Question: at which strain along [111] under uniaxial stress does the mean nearest-neighbour distance of Zr3Cu (Cu3Au type) reach 3.043 Å, within 0.001 Å? We answer it with calculations using PET-OMat-S in UPET. The available settings are -1.5, -1, -0.5 and 0 %. There are no runs at any other setting.

The first calculation, at -1 %, yields 3.035 Å. Current value: too low. The physics says that stretching a crystal usually moves its atoms apart, so the next setting is -0.5 %, and it yields 3.043 Å. Inside the tolerance. The search finishes after two runs.